We want the biaxial strain in the (0001) plane that brings the density of IrMo (R-3m) to 15.3 g/cm³, allowing 0.1 g/cm³ either way. Calculations with PBE in the unnamed plane-wave code settle this. We can only run the calculation at 0, +1.5, +3 and +4.5 %.

To begin with, we calculate at 0 % and get 15.9 g/cm³. With the value too high at this point, the physics helps: stretching a crystal usually lowers its density. Following that, the next setting is +1.5 %, which gave 15.6 g/cm³.

Drawing a straight line through the last two results puts the target at about +3.0 %. We run at +3 %, the closest setting available, and get 15.2 g/cm³. That is within the tolerance, so the search stops here.

The table below lists every run from this section in the order it was carried out.

```
strain (%),density (g/cm³)
0,15.9
1.5,15.6
3,15.2
```